Using TPSS in VASP, we calculate the change in volume per atom of 10 point defects in crystals that contain antimony one after the other until one reaches 2.02 % within 0.10 %.

Earlier calculations give the distance to the site's neighbours of each candidate, as the following table lists.

\begin{tabular}{lrrr}
\hline
candidate & crystal structure & defect & mean distance to neighbours (Å) \\
\hline
InBSbN & P3m1 & Be-doped, cell of 36 atoms & 1.628 \\
Al3SbAsP & P3m1 & Te-doped, +2.4\% biaxial strain in the (0001) plane, cell of 24 atoms & 2.726 \\
Ga2SbAs & R3m & 25\% Si & 2.531 \\
Al2GaInSb2As2 & Pm & Pb-doped, +1.2\% biaxial strain in the (001) plane, cell of 32 atoms & 2.897 \\
NiSnSb2 & R3m & Fe-doped, cell of 28 atoms & 2.462 \\
Ga5Sb4P & R3m & 20\% Ge & 2.730 \\
GeSb2Te2Se2 & R-3m & Br-doped, cell of 28 atoms & 3.307 \\
SnSb & rock salt & Bi-doped, cell of 32 atoms & 3.134 \\
Ga6InSb7 & Imm2 & 14.3\% Se & 2.607 \\
TiCoSb & half-Heusler & Pb-doped, cell of 24 atoms & 2.593 \\
\hline
\end{tabular}

The choice of candidates draws on earlier results for point defects in crystals that contain antimony: within this group, a larger change in volume per atom mostly accompanies a larger distance to the site's neighbours. We take Te-doped Al3SbAsP first and obtain a change in volume per atom of -0.71 %. Since the result falls short of the target, the next candidate has a larger distance to the site's neighbours. We take Br-doped GeSb2Te2Se2 (3.307 Å) and find 4.29 %. A linear estimate from the last two results places the target near a distance to the site's neighbours of 3.043 Å. We take Bi-doped SnSb, the closest of those left at 3.134 Å, and obtain 0.77 %. This search does not reach its target of 2.02 %. After three runs, the results and the guiding rule confine the distance to the site's neighbours of the wanted crystal to values between 3.134 Å and 3.307 Å, a range that no untried candidate occupies. The value nearest to it is 0.77 %, obtained for Bi-doped SnSb.